Finding the share of Pb replaced by Sn at which CdAu3Pb (P3m1) has a given lattice parameter c

We want the lattice parameter c of CdAu3Pb (P3m1) to be 5.831 Å, within 0.007 Å. The question is which share of Pb replaced by Sn gives this. Calculations with PBEsol in VASP 6.6.1 answer it. A calculation is possible at 0, 33.3, 66.7 and 100 %, but at no other setting.

First, a run at 33.3 %. This gives 5.779 Å. We are too low, but one run cannot show the way. The next run is at 100 %. It gives 5.686 Å.

This is further from the target than before. So we go the other way, to 0 %. There we get 5.835 Å. This value is close enough to the target of 5.831 Å. The search stops here.

We now collect the runs in one table. They appear in the order in which they were made.

| share replaced (%) | c (Å) |
|---|---|
| 33.3 | 5.779 |
| 100 | 5.686 |
| 0 | 5.835 |